**Finding a match for a given maximum atomic spin moment in crystals of two elements**

Task: find which of 11 crystals of two elements has a maximum atomic spin moment of 0.79 μB, within 0.10 μB. The maximum atomic spin moment is calculated for one candidate at a time, with vdW-DF in SIESTA. Before these calculations, the structures were relaxed with PBE. Earlier calculations give the density of states near the Fermi level of each candidate:

| candidate | DOS within 0.2 eV of the Fermi level (states/eV per atom) |
|---|---|
| FePd3 (Cu3Au type) | 0.842 |
| FePd3 (Fm-3m) | 0.655 |
| CoCu (WC type) | 0.994 |
| CrPd3 (R-3m) | 1.221 |
| MnCo3 (Pmmm) | 1.602 |
| CrNi3 (R-3m) | 1.561 |
| MnNi (P4/mmm) | 0.739 |
| FePd3 (I4/mmm) | 0.683 |
| FePd3 (Pmmn) | 0.613 |
| TiCo (CsCl type) | 1.063 |
| FeNi (P4/nmm) | 0.864 |

Earlier results for crystals of two elements show that a higher density of states near the Fermi level mostly goes with a smaller maximum atomic spin moment. This guides the choice.

Run 1 is FePd3 (Fm-3m). The maximum atomic spin moment comes out at 3.37 μB. The result is above target. We move to a higher density of states near the Fermi level and pick CrNi3 (1.561 states/eV per atom). Result: 0.33 μB. The result is below target. We move to a lower density of states near the Fermi level and pick TiCo (1.063 states/eV per atom). Result: 0.76 μB. This crystal fits the target 0.79 μB. The search ends here, after three runs.